Searching crystals that contain cadmium for a chosen maximum zone-centre phonon frequency without LO shift

The search ran over 14 crystals that contain cadmium, looking for a maximum zone-centre phonon frequency without LO shift of 690 cm⁻¹ within 30 cm⁻¹. Candidates were calculated one after another with MACE-MPA-0 in MACE.

Here is the volume per atom for each candidate, as known from earlier calculations.

```
candidate            volume per atom (Å³)
Ti4CdP4S (I4/mmm)                    19.3
Cs2Cd3SeN2 (P6/mmm)                  36.0
ThCd2 (P6/mmm)                       25.7
ZnCdSnO3 (Imm2)                      16.0
CdCuSn2O6 (R3)                       12.6
Zn4CdTe4Se (R-3m)                    23.9
MnCdSn2O6 (R3)                       13.0
MgCd5Se3S3 (Pm)                      27.7
CdGe2SnO7 (C2)                       13.4
TiCdH2O4 (Pm)                        10.0
Cd6SeS5 (P-3m1)                      21.3
Mg6CdS7 (R-3m)                       18.2
Cd3Hg3Te5S (Pmmm)                    28.2
Ga2CdO4 (spinel)                     11.9
```

Earlier work on crystals that contain cadmium had shown that a larger volume per atom mostly meant a lower maximum zone-centre phonon frequency without LO shift, so we chose accordingly.

We picked Mg6CdS7 to start with, and it came out at 388 cm⁻¹. That was too low, so the next crystal had a smaller volume per atom. It was ZnCdSnO3, with 16.0 Å³, and it gave 409 cm⁻¹. Since the result was below the target, we moved to a smaller volume per atom and took MnCdSn2O6 (13.0 Å³), which gave 578 cm⁻¹. A straight line through the last two results put the target at a volume per atom of about 11.0 Å³. Of the crystals left, Ga2CdO4 came nearest, with 11.9 Å³, and it gave 670 cm⁻¹. So this crystal was the one, and the search ended.